# Solving for the strain along [001] under uniaxial stress at which Hf2GeN4 (I-42d) reaches a target band gap

The question is at which strain along [001] under uniaxial stress the band gap of Hf2GeN4 (I-42d) reaches 2.023 eV. A tolerance of 0.009 eV is allowed. Calculations with r2SCAN+D3(BJ)-ATM+SOC in the unnamed code answer it. Only the following settings can be computed: -2.4, -1.2, 0, +1.2 and +2.4 %.

A run at 0 % comes first. It returns 2.089 eV. The result exceeds the target. We need a second point to see the trend. At +2.4 %, the value is 2.134 eV. A straight line through the last two runs reaches the target at about −3.5 %. The nearest available setting is −2.4 %. It gives 2.007 eV. The results at −2.4 % and 0 % bracket the target. We try −1.2 %, which lies in between. The value is 2.051 eV. The search ends without a match. Neighbouring settings −2.4 % and −1.2 % bracket the target 2.023 eV. Both results lie outside the tolerance. Setting −2.4 % comes closest, with 2.007 eV. Interpolating between the two gives about −2.0 %.